At what biaxial strain in its plane does the mean nearest-neighbour distance of BiSb3Te6 (single layer) come to 3.0614 Å, within 0.0009 Å? To answer this, we ran calculations with PBE in VASP 6.6.1 at a sequence of settings. Only the settings 0, +1, +2 and +3 % were available for runs, and no values between them have been computed.

The first run, at 0 %, gave 3.0443 Å. Since stretching a crystal usually moves its atoms apart, and the value found so far was too low, the search shifted to +1 %, where the result was 3.0520 Å. Following a straight line through the previous two results, we expected to meet the target at about +2.2 %. The closest available setting, +2 %, gave 3.0581 Å. A linear estimate from the latest two points places the target at roughly +2.5 %, and the run at the nearest setting, +3 %, returned 3.0613 Å. That is close enough to the target of 3.0614 Å, and no further runs were needed.